Identifying a crystal of suitable shear modulus among crystals that contain barium

Among 11 crystals that contain barium, the aim is to find one whose shear modulus equals 15.84 GPa to within 2.00 GPa. Candidates are calculated one after another with PET-OMat-S+D3(BJ) in UPET.

Earlier calculations give the mean nearest-neighbour distance of each candidate, listed in the following table.

| candidate | mean nearest-neighbour distance (Å) |
|---|---|
| BaPb2P2 (P-3m1) | 2.86 |
| KBaI3 (Pnma) | 3.42 |
| BaCl2 (P-62m) | 3.15 |
| Ba4Bi2O (I4/mmm) | 3.04 |
| BaSe3 (P4/mbm) | 2.86 |
| BaTa2Nb2O11 (R-3m) | 1.94 |
| Ba3SrS6 (Imm2) | 2.66 |
| BaHfFe2O6 (R3) | 2.06 |
| BaO (rock salt) | 2.78 |
| BaSrZr2O6 (P4/mmm) | 2.26 |
| BaSe3 (Cmcm) | 2.61 |

For crystals that contain barium, earlier results indicate that the mean nearest-neighbour distance and the shear modulus mostly move in opposite directions: a larger mean nearest-neighbour distance tends to accompany a smaller value of shear modulus. The choice of candidates follows this.

Starting with BaTa2Nb2O11, the shear modulus is found to be 36.64 GPa. The result lies above the target. The search therefore moves to BaSrZr2O6, whose mean nearest-neighbour distance is larger at 2.26 Å, and obtains 92.29 GPa. Against the rule of thumb, the result for BaSrZr2O6 lies further from the target. The mean nearest-neighbour distance alone does not determine the outcome, so the search proceeds. Because the result is too high, KBaI3 is calculated next. Its mean nearest-neighbour distance of 3.42 Å is larger, and it yields 4.25 GPa. A linear estimate from the last two results puts the target near a mean nearest-neighbour distance of 3.27 Å. The nearest remaining candidate is BaCl2 (3.15 Å), which yields 15.06 GPa. This is the crystal that was looked for, and the search ends.